For P3N5 (Imm2), the biaxial strain in the (001) plane is to be found at which the volume per atom comes to 9.25 Å³ ± 0.04 Å³. Each setting is calculated with PBEsol in VASP 6.6.1. We can perform runs at -2.4, -1.2, 0, +1.2 and +2.4 %, but at no other settings.

The first run, at 0 %, gives 9.32 Å³. So far the result is too high. It is known that stretching a crystal usually gives it more volume. The search therefore continues with −1.2 %, and the calculation returns 9.13 Å³. No available setting meets the target. The neighbouring settings −1.2 % and 0 % give results on either side of 9.25 Å³, yet both fall outside the tolerance. Of the two, 0 % comes closest at 9.32 Å³, and linear interpolation places the target at about −0.4 %.